A surface energy of 0.21 J/m², to within 0.05 J/m², is sought among 10 films with (110) faces. One candidate at a time is calculated with r2SCAN in GPAW.

The mean nearest-neighbour distance of each candidate is known from earlier calculations and is listed in the following table.

| candidate | crystal structure | film | mean nearest-neighbour distance (Å) |
|---|---|---|---|
| RbBr(110) | rock salt | 7.4 Å | 3.4101 |
| NaI(110) | rock salt | 9.1 Å | 3.1122 |
| SrC2(110) | I4/mmm | 14.6 Å | 1.7619 |
| BN(110) | zinc blende | 3.8 Å | 1.4807 |
| SnSe(110) | rock salt | 6.3 Å | 2.9141 |
| SrCaPCl(110) | P4/mmm | 15.2 Å | 2.8775 |
| Si2GeC(110) | I-42d | 5.3 Å | 1.9753 |
| GaAs(110) | zinc blende | 6.1 Å | 2.4457 |
| GeSnSe2(110) | Cmc2_1 | 4.2 Å | 2.6029 |
| SrS(110) | rock salt | 12.7 Å | 2.9354 |

For films with (110) faces, a lower surface energy has mostly been found together with a larger mean nearest-neighbour distance in earlier results, and candidates are chosen on this basis.

The search is begun with SrS(110), for which 0.92 J/m² is obtained. As the value lies above the target, RbBr(110) is selected, having a larger mean nearest-neighbour distance of 3.4101 Å. It gives 0.23 J/m². The target, 0.21 J/m², is met by this crystal, which is therefore the one sought.